Among 13 crystals that contain nitrogen, we want one with a band gap of 2.8 eV, give or take 0.1 eV. The calculations use PBE0@PBE in GPAW 26.7.0 and treat one candidate per run. The relaxation of the structures was carried out with PBEsol, before the calculations reported here. For every candidate, the mean atomic mass is known beforehand and given below.

```
candidate     structure  mean atomic mass (u)
InAlN2           Pmn2_1                  42.5
KNO2                 Cm                  21.3
ZnGeN2           Pmc2_1                  41.5
LiMgN      half-Heusler                  15.1
Al2InN3            P3m1                  35.1
Y2AlGaN4           P3m1                  41.3
Ga2AsN               Cm                  57.1
LiMgN              Pnma                  15.1
GaN         zinc blende                  41.9
In4N3Cl3             Cm                  60.8
YAl3N4             P3m1                  28.2
Hf3Sn3N8           R-3m                  71.7
LaTaN2O            Fmmm                  72.8
```

Among crystals that contain nitrogen, a higher mean atomic mass has mostly gone with a smaller band gap in earlier results, and the search uses this to choose the next candidate.

The search begins with LiMgN (half-Heusler), whose band gap is 4.2 eV. Too high, so we choose a higher mean atomic mass. The next candidate is Y2AlGaN4 (41.3 u), which gives 3.2 eV. A straight line through the last two results puts the target at a mean atomic mass of about 51.8 u. Of the candidates left, Ga2AsN comes nearest (57.1 u), and it gives 1.8 eV. A linear estimate based on the last two results points to a mean atomic mass of about 45.8 u. The nearest candidate still available is InAlN2, with 42.5 u. It gives 2.8 eV. That settles it after four runs: this crystal is the one we were looking for.